Which of the crystals that contain silicon has the wanted density?

PBEsol+D4 calculations in VASP, done one candidate at a time, are used to find which of 12 crystals that contain silicon has a density within 0.20 g/cm³ of 9.27 g/cm³.

The following table lists the candidates together with their known mean atomic mass.

| candidate | mean atomic mass (u) |
|---|---|
| SiC (wurtzite) | 20.0 |
| SiC (P6_3mc) | 20.0 |
| TaSi2 (P6_422) | 79.0 |
| SrAuSi3 (I4mm) | 73.8 |
| Si3O (P6_322) | 25.1 |
| NbSi (rock salt) | 60.5 |
| EuAl2Si2 (P-3m1) | 52.4 |
| TiSi2 (Fddd) | 34.7 |
| WSi2 (P6_222) | 80.0 |
| SiO2 (Imma) | 20.0 |
| MoSi2 (I4/mmm) | 50.7 |
| Ni2Si (Pnma) | 48.5 |

The choice is guided by earlier results for crystals that contain silicon, in which a higher mean atomic mass mostly goes with a higher density. The search begins with EuAl2Si2, for which the density is 4.32 g/cm³. The result lies below the target, so we pick WSi2, whose mean atomic mass of 80.0 u is higher. Its result is 10.13 g/cm³. From a straight line through the two most recent results, the target corresponds to a mean atomic mass of about 75.9 u. The closest remaining crystal is SrAuSi3 (73.8 u), with a result of 6.57 g/cm³. A linear estimate from the last two results places the target near a mean atomic mass of 78.5 u. The nearest remaining candidate is TaSi2 (79.0 u), which yields 9.29 g/cm³. This matches the target of 9.27 g/cm³ within the tolerance, so this crystal is the one we were looking for, found after four runs.